The question addressed here is which pressure gives HfSnO4 (Cmmm) a minimum optical phonon frequency of 98.84 cm⁻¹, to within 2.00 cm⁻¹. Runs are carried out with PBEsol in VASP. It should be borne in mind that the workflow permits runs at 0, 2.5, 5 and 7.5 GPa alone.

The first run, at 0 GPa, gives 119.20 cm⁻¹. The first run was made at one end of the range of settings, and its value came out too high. Only settings on one side of it therefore remain, so 2.5 GPa was run next, giving 111.01 cm⁻¹. The change was in the right direction but too small. A run further along, at 5 GPa, gives 97.92 cm⁻¹. With this the target of 98.84 cm⁻¹ is met to within tolerance, and no further runs are needed.

The runs described above are listed in the table below in the order in which they were carried out.

\begin{tabular}{lr}
\hline
pressure (GPa) & min. optical phonon at Γ (cm⁻¹) \\
\hline
0 & 119.20 \\
2.5 & 111.01 \\
5 & 97.92 \\
\hline
\end{tabular}